## Lattice parameter b of Ge2CO6 (C222) as a function of pressure

At which pressure does the lattice parameter b of Ge2CO6 (C222) reach 8.478 Å, within 0.006 Å? AM05 calculations in VASP answer this. Calculations are available only at 0, 2.5, 5 and 7.5 GPa.

Starting at 0 GPa, the run gives 8.591 Å. The current result is too high, and pressure usually shortens the lattice parameters. The search therefore moves to 2.5 GPa. This gives 8.551 Å. A straight line through the last two runs reaches the target at about 7.1 GPa. The nearest available setting, 7.5 GPa, gives 8.475 Å. The result meets the target of 8.478 Å within the tolerance. The search is complete.